I look for a defect formation energy of 3.74 eV, within 0.20 eV, among 8 yttrium vacancies. The calculations are done with PBEsol in VASP, one crystal at a time.

Earlier calculations give me the outward shift of the neighbours for each candidate, as follows.

| candidate | crystal structure | defect | mean outward shift of neighbours (Å) |
|---|---|---|---|
| YIn2N3 | P-3m1 | Y vacancy, cell of 23 atoms | 0.1 |
| Y2CoRu3 | R-3m | Y vacancy, cell of 23 atoms | 0.0 |
| YAlO3 | Imma | Y vacancy, cell of 39 atoms | 0.2 |
| Y3Sc2InN6 | P2/m | Y vacancy (site 1 of 2), cell of 23 atoms | 0.1 |
| YGaN2 | P-4m2 | Y vacancy, cell of 31 atoms | 0.2 |
| Y2MgGe2 | P4/mbm | Y vacancy, cell of 29 atoms | 0.0 |
| Y2ScInN4 | R3m | Y vacancy (site 1 of 2), cell of 31 atoms | 0.2 |
| Y3Si2F | P-4m2 | Y vacancy (16-fold site), cell of 23 atoms | -0.1 |

I rely on a pattern seen earlier for yttrium vacancies: those with a larger outward shift of the neighbours mostly show a higher defect formation energy.

1. I start with the Y vacancy in YIn2N3, whose defect formation energy comes out at 8.39 eV.
2. That is too high, so I turn to a crystal with a smaller outward shift of the neighbours: the Y vacancy in Y2CoRu3, at 0.0 Å. It gives 3.66 eV.

That is within the tolerance, so this is the crystal I was looking for.